For Ta5Ge3 (I4/mcm), the strain along [110] under uniaxial stress is sought at which a transverse strain of -0.12 % is obtained, with a tolerance of 0.03 %. All runs were carried out with PET-OMat-S in UPET 0.3.1. Runs are possible at -1, -0.5, +0.5 and +1 % only, and no other settings were considered.

The initial run is performed at -0.5 % and gives 0.13 %.
The last value was found to be too high. This points to the side of +1 %, because a crystal that is stretched in one direction usually shrinks across it, and a value of -0.25 % was obtained with that setting.
Assuming a linear dependence between the last two points, the target would be reached at about +0.49 %. At +0.5 %, the nearest setting available, -0.13 % is obtained.
This result meets the target within the tolerance. The search was accordingly concluded, three runs having been made in all.

The runs are summarized below in chronological order.

\begin{tabular}{lr}
\hline
strain (\%) & transverse strain (\%) \\
\hline
-0.5 & 0.13 \\
1 & -0.25 \\
0.5 & -0.13 \\
\hline
\end{tabular}